**Screening crystals that contain titanium for a target value of the elastic constant C44**

Using HSE06 in the unnamed plane-wave code, the elastic constant C44 is calculated for one candidate after another, in order to find which of 13 crystals that contain titanium reaches 96.1 GPa within 8.0 GPa.

Earlier calculations provide the volume per atom for every candidate, as shown below.

```
candidate     structure  volume per atom (Å³)
TiMo3N4           P-3m1                 9.680
Ti7NbC4             R3m                13.285
TiAl5Cu          P4/mmm                15.796
Ti2VC3            P-3m1                 9.492
TiAlCu2          P4/mmm                13.829
SrTiNiAs2         I-4m2                20.238
TiNi3        Cu3Au type                11.334
Ti2In          P6_3/mmc                18.258
Ti3Co4Cu           R-3m                12.072
TiPtGe     half-Heusler                17.375
Ti3AlC            Pm-3m                14.251
Ti3N2              R-3m                10.954
MgTiN2             P3m1                10.779
```

The choice is guided by earlier results for crystals that contain titanium: where the volume per atom is larger, the elastic constant C44 mostly takes a smaller value.

Starting with SrTiNiAs2, the calculated elastic constant C44 is 22.2 GPa.

Since the value is too low, a candidate with a smaller volume per atom is chosen, namely TiPtGe (17.375 Å³). The calculation gives 94.7 GPa.

This crystal is therefore the one sought, and the search ends.